Minimum direct gap screening of crystals of space group Pm that contain nitrogen against a target value

The aim is to find which of 12 crystals of space group Pm that contain nitrogen has a minimum direct gap of 1.7 eV, to within 0.1 eV. The minimum direct gap is calculated for one candidate at a time with r2SCAN in the unnamed code. Structural relaxation was carried out separately, with PBE, before the present calculations were run. The table below lists the known mean atomic mass of each candidate.

| candidate | mean atomic mass (u) |
|---|---|
| Hf5GeN8 | 76.9 |
| ZrSi5N8 | 24.6 |
| Si5GeN8 | 23.2 |
| HfGe5N8 | 46.7 |
| SiGe5N8 | 35.9 |
| ZnAl6SiN8 | 23.0 |
| Ge5SnN8 | 42.4 |
| Si2GeN4 | 26.4 |
| Si5PbN8 | 32.8 |
| ZrSi2N4 | 29.1 |
| HfSi5N8 | 30.8 |
| ZrSi2Ge2SnN8 | 37.4 |

The choice is guided by earlier results for crystals of space group Pm that contain nitrogen, in which a higher mean atomic mass usually accompanies a smaller minimum direct gap.

The search starts with ZrSi2N4, which gives 2.7 eV. This is too high, so a crystal with a higher mean atomic mass comes next: Ge5SnN8, whose mean atomic mass is 42.4 u. It gives 1.7 eV. The result is within tolerance of the target, which identifies this as the crystal sought.